# The biaxial strain in the (0001) plane at which Ta4VN5 (P-6m2) reaches a chosen strain normal to the plane

This section determines the biaxial strain in the (0001) plane for which Ta4VN5 (P-6m2) attains a strain normal to the plane of -0.521 %, to within 0.050 %, using r2SCAN calculations in VASP 6.6.1. For this question, the available settings are -1.6, -0.8, +0.8 and +1.6 %. Runs at any setting in between cannot be made.

The first calculation, at -1.6 %, gives 0.571 %. So far the value is too high. Since a crystal that is stretched in a plane usually gets thinner across it, the next setting should lie on the side that corrects this, and -0.8 % was chosen. It gave 0.278 %. By a linear estimate from the two most recent runs, the target lies at about +1.38 %. The calculation at the nearest available setting, +1.6 %, gives -0.513 %. The value now agrees with the target of -0.521 % within the tolerance, and the search is complete after three runs.